The target was a mean nearest-neighbour distance of 3.12 Å, with a tolerance of 0.04 Å, and the candidates were 9 crystals that contain silicon. Each run used PBEsol in VASP and covered a single candidate.

The known mean atomic mass of each candidate is given below.

| candidate | mean atomic mass (u) |
|---|---|
| TiWSiC (R3m) | 67.95 |
| TiVSiGe (Pmm2) | 49.88 |
| NbV2Si6 (C222) | 40.37 |
| Ca2Si3Pb3 (P-4m2) | 98.25 |
| Si2SnO6 (C2/c) | 30.10 |
| SiC2N4 (Imma) | 15.45 |
| MnSiN2 (P3m1) | 27.76 |
| NbCoSi (half-Heusler) | 59.97 |
| K6Au2Si3Ge5 (Pm) | 67.25 |

Earlier data on crystals that contain silicon showed a higher mean atomic mass mostly paired with a larger mean nearest-neighbour distance. The next candidate was chosen with this in mind.

1. We began with K6Au2Si3Ge5 and obtained 2.78 Å.
2. Since the value was below the target, the search moved to a higher mean atomic mass with Ca2Si3Pb3, at 98.25 u, which gave 3.13 Å.

This crystal met the target within the tolerance, and the search ended after two runs.